# Finding the biaxial strain in the (001) plane that gives HfSi2GeO8 (I-4m2) a target band gap

Task: find the biaxial strain in the (001) plane at which the band gap of HfSi2GeO8 (I-4m2) reaches 2.599 eV, within 0.020 eV. Each run calculates the band gap with LAK in VASP. Crystal structures come from a prior relaxation with PBEsol. The available settings are -3, -2, -1 and 0 %. Runs at other settings are not possible.

Run 1 at 0 %: 2.490 eV. The value from the first run, made at an end of the range, is too low. The settings left all lie on one side. The next run uses −2 % and yields 2.740 eV. Drawing a straight line through the last two runs puts the target at about −0.9 %. The run at −1 %, nearest to it, gives 2.610 eV. The result lies within the tolerance of the target, and the search stops after three runs.